At which pressure does the band gap of H4C5 (P2_1/c) reach 3.05 eV, within 0.01 eV? Calculations with r2SCAN+D3(BJ) in the unnamed plane-wave code are used to find it. Only the settings 0, 0.5, 1 and 1.5 GPa are available for runs.

The search begins at 0 GPa, which gives 3.21 eV. The value from the first run, taken at a range limit, exceeds the target. The search continues on the one open side with 0.5 GPa, which gives 3.15 eV. From the last two runs, a linear estimate gives roughly 1.33 GPa. The closest setting that can be used is 1.5 GPa. It yields 3.05 eV. This is within the tolerance, and the search ends after three runs.

All runs described above are listed below in the order in which they were made.

| pressure (GPa) | band gap (eV) |
|---|---|
| 0 | 3.21 |
| 0.5 | 3.15 |
| 1.5 | 3.05 |